Finding the strain along [0001] under uniaxial stress that gives ZrSiC2 (P6_3mc) the wanted maximum zone-centre phonon frequency without LO shift

At which strain along [0001] under uniaxial stress does the maximum zone-centre phonon frequency without LO shift of ZrSiC2 (P6_3mc) reach 850.40 cm⁻¹, within 2.00 cm⁻¹? We answer this with calculations using r2SCAN in the unnamed code. We can only run the calculations at the following settings: -2.25, -1.5, -0.75 and 0 %. Values in between are not available.

We start at 0 % and get 818.72 cm⁻¹.
Here is what we know so far: the first run used the end of the range, and its value is too low. The remaining settings all lie on one side of it. Trying −1.5 % next, we get 839.57 cm⁻¹.
A linear estimate based on the last two runs points to about −2.28 %. At −2.25 %, the nearest available setting, the result is 849.14 cm⁻¹.
This result is within the tolerance, and we are done after three runs.